The biaxial strain in the (0001) plane required for the strain normal to the plane of As (R-3m) to reach -1.718 %, within a tolerance of 0.600 %, is located by a series of r2SCAN+rVV10 runs in VASP. The search was confined to the discrete settings -2.4, -1.2, +1.2 and +2.4 %.

An initial run at +2.4 % yields -3.387 %. -1.2 % was tried next, because the value so far was too low and a crystal that is stretched in a plane usually gets thinner across it. It gave 3.497 %. From a straight line through the two most recent results, the target is expected at about +1.5 %. At +1.2 %, the nearest available setting, -1.835 % is obtained. This result is within the tolerance, so the search was concluded.

A complete list of the runs, in order of execution, is provided in the following table.

<table>
<tr><th>strain (%)</th><th>normal strain (%)</th></tr>
<tr><td>2.4</td><td>-3.387</td></tr>
<tr><td>-1.2</td><td>3.497</td></tr>
<tr><td>1.2</td><td>-1.835</td></tr>
</table>